Target: a density of 14.869 g/cm³, within 0.200 g/cm³, from a pool of 8 crystals of space group Cmmm. Each run covers one candidate, using PET-OMat-S in UPET.

Known values of mean atomic mass for all candidates:

| candidate | mean atomic mass (u) |
|---|---|
| Co3WSi8 | 48.8 |
| Ag3Au | 130.1 |
| Al2GaNi2Pt | 72.7 |
| TaV2W3 | 139.1 |
| Ti2Al6CuPt3 | 75.5 |
| CdSn2Pb3TeSe5 | 124.5 |
| Al3PtRu2 | 79.7 |
| Rb2Pt3Se2S2 | 108.7 |

Guiding the search is a trend seen earlier in crystals of space group Cmmm, whose members with a higher mean atomic mass mostly show a higher density.

A first run on Al3PtRu2 yields 9.614 g/cm³. Below target, so we choose a higher mean atomic mass. TaV2W3 (139.1 u) gives 14.809 g/cm³. Here the search ends, since this is the crystal that was looked for.